### Screening crystals that contain titanium for a crystal with a given maximum zone-centre phonon frequency without LO shift

Which of 11 crystals that contain titanium has a maximum zone-centre phonon frequency without LO shift of 586.17 cm⁻¹, within 10.00 cm⁻¹? We calculate the maximum zone-centre phonon frequency without LO shift one candidate at a time with SevenNet-0 in SevenNet.

For each candidate, the mean nearest-neighbour distance from earlier calculations is listed here.

```
candidate,structure,mean nearest-neighbour distance (Å)
TiAlCoRu,F-43m,2.593
Ti2Cu3Ag,P3m1,2.638
Ti4Fe2CN,P-3m1,2.222
Ti3Nb2N5,R-3m,2.156
ZrHfTiN3,I4mm,2.195
Zr2TiN3,P2_1/m,2.213
TiGeSe4,Cmmm,2.530
TiRuCN,R3m,1.961
Ba3Ti2RuO9,P4/mmm,2.179
Ti2AlCu,P3m1,2.732
Ti2CO6,C222,1.576
```

Earlier results for crystals that contain titanium show that those with a larger mean nearest-neighbour distance mostly have a lower maximum zone-centre phonon frequency without LO shift. We use this to guide the choice. The first candidate is Ti2AlCu, with a maximum zone-centre phonon frequency without LO shift of 231.96 cm⁻¹. The result is below the target, which points to a crystal with a smaller mean nearest-neighbour distance. For Zr2TiN3, with a mean nearest-neighbour distance of 2.213 Å, the value obtained is 517.30 cm⁻¹. Following a straight line through the last two points, we look for a mean nearest-neighbour distance near 2.088 Å. That leads to Ti3Nb2N5 (2.156 Å), with a result of 593.38 cm⁻¹. With 593.38 cm⁻¹, Ti3Nb2N5 is close enough to 586.17 cm⁻¹, and the search ends after three runs.